At which biaxial strain in the (001) plane does TaNbP2 (Pc) reach a minimum optical phonon frequency of 134 cm⁻¹, within 1 cm⁻¹? We answer this with PBEsol calculations in the unnamed code. Only the settings -2, -1, 0, +1 and +2 % are available for runs.

The first run, at 0 %, gives 137 cm⁻¹.

The value is above the target. With only one point, the direction is unclear, so we try +1 % and get 134 cm⁻¹.

Since this falls within the tolerance, no further run is needed.